At which biaxial strain in the (001) plane does the density of FeNiO2 (P4/mmm) come to 6.06 g/cm³, within 0.01 g/cm³? This is determined below with MACE-MPA-0 in MACE. The settings considered here are restricted to -2.25, -1.5, -0.75 and 0 %.

A first calculation at 0 % gives 5.94 g/cm³. It is known that stretching a crystal usually lowers its density. With the current value too low, the calculation was therefore repeated at −1.5 %, which yielded 6.02 g/cm³. From a straight line through the two most recent results, the target is expected at about −2.25 %. The run is made at −2.25 %, the nearest available setting, and gives 6.06 g/cm³. This lies within the tolerance, and the search was concluded after three runs.